# Searching films that contain aluminium for a chosen band gap

We have 11 films that contain aluminium and want one whose band gap is 6.37 eV, give or take 0.08 eV. The band gap is calculated with the unnamed plane-wave code at the PBE level, one crystal at a time.

The table below lists the mean nearest-neighbour distance of each candidate, taken from earlier calculations.

```
candidate,crystal structure,film,mean nearest-neighbour distance (Å)
ScAlGaN3(010),C2/c,13.9 Å,2.0575
Al2Co(001),I4/mmm,12.4 Å,2.5004
Al2CoCu(110),P4/mmm,12.2 Å,2.4736
Al5Ga5In5As9P6(010),–,"10 Å, P at the surface",2.4625
Al5P3N2(11-20),R3m,3.6 Å,2.0677
Al3TlAu4(100),–,"13 Å, Tl at the surface",2.6386
KAlF4(100),I-4m2,7.3 Å,1.8655
TiAl2(100),Cmmm,7.9 Å,2.7538
ScAlIn2N4(010),Cm,5.2 Å,1.9650
Al3Ni2Pt2Ru3(11-20),–,"8 Å, Ru at the surface",2.4274
Al6SbAs3P2(010),Cm,6.1 Å,2.4013
```

Earlier results for films that contain aluminium show that those with a larger mean nearest-neighbour distance mostly have a smaller band gap. We use this to guide our choice. First, Al2CoCu(110): the calculation gives 0.00 eV. We are below the target, so we go to KAlF4(100), whose mean nearest-neighbour distance is smaller at 1.8655 Å. This gives 6.40 eV. That falls within the tolerance, so the search among the crystals is complete.